This workflow searches for the biaxial strain in the (0001) plane that brings the volume per atom of TaNbN2 (P-6) to 11.257 Å³ (tolerance 0.020 Å³). Each run is a PBE calculation in VASP 6.6.1. No intermediate settings are available, as runs are limited to -2.4, -1.6, -0.8 and 0 %.

Starting at −0.8 % gives a value of 11.398 Å³. At this point the result is too high. It is known that stretching a crystal usually gives it more volume, so the search moves to −2.4 %, obtaining 11.141 Å³. The last two runs, joined by a straight line, point to about −1.68 %. Running at the nearest available setting, −1.6 %, gives 11.269 Å³. The result is close enough to 11.257 Å³, and the search stops here after three runs.